This search asks which of 16 crystals of space group R3m that contain phosphorus reaches an elastic constant C11 of 94 GPa, with a tolerance of 10 GPa. The calculations use GFN1-xTB in tblite and treat the candidates one by one.

We can draw on earlier calculations here, since they give the mean nearest-neighbour distance of every candidate. The table that follows summarizes them.

| candidate | mean nearest-neighbour distance (Å) |
|---|---|
| Al2Ga3As2P3 | 2.42 |
| B5P3N2 | 1.75 |
| Ga7As2P5 | 2.45 |
| Al3GaAs3P | 2.41 |
| B5SbAs2P2 | 2.02 |
| Al4In3As3P4 | 2.43 |
| Al3GaIn3P7 | 2.46 |
| B4SbAs2P | 2.03 |
| Al2GaIn2P5 | 2.43 |
| Al4GaP5 | 2.40 |
| In5As2P3 | 2.59 |
| B4As2PN | 1.86 |
| AlGa2In2P5 | 2.43 |
| B5As2P3 | 1.99 |
| Al4As3P | 2.40 |
| Al3In2AsP4 | 2.42 |

For crystals of space group R3m that contain phosphorus, earlier results suggest that a larger mean nearest-neighbour distance usually goes together with a lower elastic constant C11. This gives us a useful hint about which candidate to try next.

Our first choice is Al2GaIn2P5. Its elastic constant C11 turns out to be 116 GPa. This is too high, so we next try a crystal with a larger mean nearest-neighbour distance: Al3GaIn3P7, whose mean nearest-neighbour distance is 2.46 Å. It gives 110 GPa. The result is too high. Following our rule, we turn to In5As2P3, which has a larger mean nearest-neighbour distance of 2.59 Å, and obtain 92 GPa. That is close enough to 94 GPa, which makes this crystal the one we wanted. We needed three runs to find it.